Calculations with PBE in the unnamed plane-wave code, made one candidate at a time, are used to find which of 12 crystals that contain selenium reaches a volume per atom of 17.3 Å³, within 0.6 Å³.

What we do know beforehand is the mean atomic mass of every candidate, as follows.

| candidate | structure | mean atomic mass (u) |
|---|---|---|
| YAlSe3 | P4/mmm | 70.56 |
| Nb2PtSe5 | C2/c | 96.97 |
| BeSe | zinc blende | 43.99 |
| NbSnSe4 | I4/mmm | 87.92 |
| BeSe | F-43m | 43.99 |
| W2Se | P6_3mc | 148.88 |
| Ca3CrSe4 | Pm-3m | 61.01 |
| Ti2SeS | Pmn2_1 | 51.69 |
| Pb4TeSe3 | P4/mmm | 149.16 |
| Cd3TeSe2 | P3m1 | 103.80 |
| SbSe2 | I4/mmm | 93.23 |
| MgCd3Se4 | P4/mmm | 84.68 |

Earlier results for crystals that contain selenium show that those with a higher mean atomic mass mostly have a larger volume per atom as well, which helps to guide the choice. First up is Cd3TeSe2: its volume per atom comes out at 31.8 Å³. Since the value is above the target, a crystal with a lower mean atomic mass comes next. BeSe (zinc blende), whose mean atomic mass is 43.99 u, yields 17.4 Å³. With that result, the search has found its crystal, after two runs.